The task is to find the biaxial strain in the (010) plane at which Zr2HfTaGe4 (Pmmm) has an in-plane stress of -1.5 GPa, to within 0.3 GPa. The in-plane stress is calculated with PBE in GPAW. The available settings are -1, -0.5, +0.5 and +1 %, and no other values can be run.

The first run, at +0.5 %, gives 1.5 GPa. The value so far is too high. Since more stretching needs more tensile stress, the next setting to try is -1 %, which gives -3.4 GPa. A straight line through the last two runs reaches the target at about -0.42 %. The nearest available setting is -0.5 %, which gives -1.6 GPa. This is within the tolerance of the target, so the search ends here.